YAlO3 (R32): finding the biaxial strain in the (0001) plane that gives the wanted mean nearest-neighbour distance

The question is at what biaxial strain in the (0001) plane the mean nearest-neighbour distance of YAlO3 (R32) reaches 2.003 Å, to within 0.002 Å. It is answered by calculations with r2SCAN in GPAW. For reference, the available settings are -2, -1, 0, +1 and +2 %, and no others.

At 0 % the calculation returns 2.010 Å. Current result too high. Physically, stretching a crystal usually moves its atoms apart. That points towards −2 %, which returns 1.994 Å. A straight line through the last two runs reaches the target at about −0.9 %. The nearest setting available is −1 %, which gives 2.002 Å. This meets the target of 2.003 Å to within the tolerance, and the search ends.